For CuInS2 (I-42d), we vary the biaxial strain in the (001) plane and calculate the mean nearest-neighbour distance with PBE in GPAW until it meets 2.3700 Å, within 0.0010 Å. We can run calculations only at -2, -1, 0, +1 and +2 %.

At 0 %, the first calculation yields 2.3802 Å.
Because stretching a crystal usually moves its atoms apart, a result that is too high points to -2 % as the next setting. That run gives 2.3693 Å.
This value falls within the tolerance, and the search concludes.